Screening crystals that contain titanium for a chosen density

Among 10 crystals that contain titanium, find one with a density of 14.129 g/cm³ (tolerance 0.100 g/cm³). Calculations: PET-OMAD-S in UPET 0.3.1, one candidate per run. Each candidate's mean atomic mass is known in advance:

```
candidate     structure  mean atomic mass (u)
NaTiS2             R-3m                  33.7
Ti4MoN5            R-3m                  35.7
ZrTiPb2O6          P4mm                  64.9
Ti4ZnSnN2         P-6m2                  50.4
TiNiSi     half-Heusler                  44.9
TiTaAlC           P-6m2                  67.0
Ti3V2Si3       P6_3/mcm                  41.2
Zr3TiO8           P-4m2                  37.5
Ti2InNi2       P4_2/mnm                  65.6
TiTa5Ru6           P2/m                 129.9
```

Among crystals that contain titanium, those with a higher mean atomic mass have mostly had a higher density in earlier results. That guides which candidate to try.

First up: Ti4ZnSnN2, giving 6.286 g/cm³. Fell short. Next, TiTa5Ru6, whose mean atomic mass is higher at 129.9 u, gives 14.153 g/cm³. TiTa5Ru6 does it, with 14.153 g/cm³ against the target of 14.129 g/cm³. Total: two runs.